Screening of point defects in crystals that contain lead for a specified change in volume per atom

To find which of 13 point defects in crystals that contain lead reaches a change in volume per atom of 1.0 % to within 0.2 %, candidates were calculated in turn using PBE as implemented in SIESTA.

The distance to the site's neighbours of each candidate is known from earlier calculations and is listed in the following table.

| candidate | crystal structure | defect | mean distance to neighbours (Å) |
|---|---|---|---|
| NbAlPb2O6 | P4/mmm | 16.7% F | 2.02 |
| PbSe | I4/mmm | 25% Au, +1% biaxial strain in the (001) plane | 3.07 |
| SnPbTe2 | R-3m | 25% Sb | 3.22 |
| HfSnPb2O6 | Amm2 | 16.7% N | 2.19 |
| SrCa2MgPb2 | Pmn2_1 | 12.5% Ga | 3.11 |
| PbO2 | P4_2/mnm | N-doped, cell of 24 atoms | 2.30 |
| Ba2HfPbO6 | P4/mmm | Sb-doped, cell of 40 atoms | 2.07 |
| La2PbS4 | I-42d | Au-doped, cell of 28 atoms | 3.04 |
| MgPbSeS | R3m | As-doped, cell of 28 atoms | 2.81 |
| PbS2 | Ibam | Al-doped, +1% biaxial strain in the (100) plane, cell of 24 atoms | 2.84 |
| NbCoPb | Imm2 | 12.5% Fe, +3% biaxial strain in the (110) plane | 2.65 |
| TiNbPb2O6 | P4/mmm | 16.7% N | 2.23 |
| BaZr2PbO6 | Pmm2 | 8.33% Cl | 2.55 |

The choice was guided by earlier results for point defects in crystals that contain lead, in which a larger distance to the site's neighbours usually accompanied a smaller change in volume per atom. Starting with TiNbPb2O6 with 16.7% N, the calculation gives a change in volume per atom of 6.3 %. The value being too high, the search turns to SrCa2MgPb2 with 12.5% Ga, which has a larger distance to the site's neighbours (3.11 Å). Its calculated value is −0.9 %. A linear estimate from the two latest results places the target near a distance to the site's neighbours of 2.88 Å. The nearest remaining crystal is Al-doped PbS2 (2.84 Å), which yields 0.9 %. Its result meets the target of 1.0 % within the tolerance, which identifies it as the crystal sought.